## Finding a crystal with a chosen mean nearest-neighbour distance among crystals of space group Cm that contain nitrogen

The question is which of 10 crystals of space group Cm that contain nitrogen reaches a mean nearest-neighbour distance of 1.9356 Å, to within 0.0100 Å. Each candidate is calculated in turn using r2SCAN in VASP.

The mean atomic mass is already known for each candidate and is listed in the table below.

| candidate | mean atomic mass (u) |
|---|---|
| Hf5SN5O | 84.21 |
| Ga2AsN | 57.09 |
| ScAl2Ga3N6 | 32.68 |
| AlGa6InN8 | 42.01 |
| Al2AsN | 35.72 |
| B6PN5 | 13.82 |
| Zr2HfTi3N6 | 49.05 |
| In2AsN | 79.64 |
| VW3MoC4N | 76.05 |
| HfTiCN | 63.09 |

Earlier results for crystals of space group Cm that contain nitrogen show that those with a higher mean atomic mass mostly have a larger mean nearest-neighbour distance. This was used to guide the choice of the next candidate.

Starting with B6PN5, the calculated mean nearest-neighbour distance is 1.5996 Å. The value lies below the target. The next candidate, Zr2HfTi3N6, has a higher mean atomic mass of 49.05 u and gives 2.1720 Å. A straight line through the last two results puts the target at a mean atomic mass of about 34.50 u. Of the remaining candidates, Al2AsN comes nearest (35.72 u), and it gives 2.0762 Å. Since the value is too high, the next candidate is ScAl2Ga3N6, with a lower mean atomic mass of 32.68 u. Its result is 1.9270 Å. This crystal meets the target within the tolerance, which ended the search after four runs.